For Si (diamond), I look for the share of Si replaced by C at which the mean nearest-neighbour distance comes to 2.3782 Å, within 0.0400 Å, using PBEsol in VASP 6.6.1. The available runs cover 0, 25, 62.5, 87.5 and 100 %, with nothing in between.

At 87.5 %, the first run comes out at 1.6258 Å.

That falls short of the target, but one run alone does not show which way to go. At 25 % I get 2.0507 Å.

Since the last step goes the right way without getting there, I try 0 %, further on, and get 2.3537 Å.

This lies within the tolerance, so I stop the search.